Which of 10 crystals of space group P2 has an effective electron mass of 1.07 mₑ, to within 0.06 mₑ? To answer this, the effective electron mass is calculated with r2SCAN in the unnamed plane-wave code for one candidate at a time. The band gap of each candidate is known from earlier calculations and is listed below.

| candidate | band gap (eV) |
|---|---|
| LuTa2InO8 | 4.2 |
| Cd6TeSe3S2 | 0.5 |
| TiSiO4 | 4.0 |
| Si3SnO8 | 4.7 |
| Zr2Si3GeO12 | 5.0 |
| SiSn3O8 | 2.5 |
| Hg6TeSe3S2 | 0.9 |
| TaNbIn2O8 | 3.9 |
| HfTi2SnO8 | 3.5 |
| Hf3SnS8 | 0.5 |

For crystals of space group P2, earlier results suggest that a larger band gap usually accompanies a larger effective electron mass, and the candidates are chosen with this in mind. For Hf3SnS8, the first candidate, the calculation yields 0.61 mₑ. The result lies below the target. A candidate with a larger band gap is therefore selected, namely SiSn3O8, at 2.5 eV, and its calculation yields 0.25 mₑ. For SiSn3O8, the value departs from the target rather than approaching it. This shows that the band gap is not all that matters, and further candidates are considered. Since the value falls short of the target, the next candidate should have a larger band gap. The choice falls on Si3SnO8 (4.7 eV), which gives 0.38 mₑ. This result is too low, so a crystal with a larger band gap is taken next: Zr2Si3GeO12, with a band gap of 5.0 eV. It gives 1.05 mₑ. The result matches the target of 1.07 mₑ, so this crystal is the one sought.